## Biaxial strain in the (001) plane required for a given density of Zr2HfTiO8 (Cmm2)

Question: at which biaxial strain in the (001) plane does the density of Zr2HfTiO8 (Cmm2) reach 6.494 g/cm³, within 0.020 g/cm³? Calculations with PBEsol in VASP 6.6.1 are used to answer it. Runs are possible only at the following settings: -4.5, -3, -1.5 and 0 %.

A first calculation at 0 % gives 6.180 g/cm³. The current value is too low. Since stretching a crystal usually lowers its density, the next run moves to -3 %, which gives 6.428 g/cm³. A straight line through the two latest results gives about -3.8 %. The nearest setting that can be used is -4.5 %. It gives 6.550 g/cm³. Final state of the search: no setting within the tolerance. The results for the neighbouring settings -4.5 % and -3 % enclose 6.494 g/cm³. Of the two, -4.5 % comes closest, at 6.550 g/cm³. The straight-line estimate for reaching the target is about -3.8 %.